For AlAgTe2 (Amm2), the pressure is sought that gives a lattice parameter a of 3.878 Å, with a tolerance of 0.001 Å. All runs use LDA in CP2K. The protocol allows calculations at 0, 0.5, 1 and 2 GPa and at no intermediate or further settings.

The first run is made at 0.5 GPa and gives 3.874 Å.

The current result is too low. It is known that pressure usually shortens the lattice parameters, so the search moves to 0 GPa, where the value is 3.881 Å.

The target of 3.878 Å falls between the results for 0 GPa and 0.5 GPa, which are neighbouring settings, and no available setting lies between them. Both results miss the tolerance. The better of the two is 0 GPa, with 3.881 Å, and a straight-line estimate puts the target at about 0.21 GPa.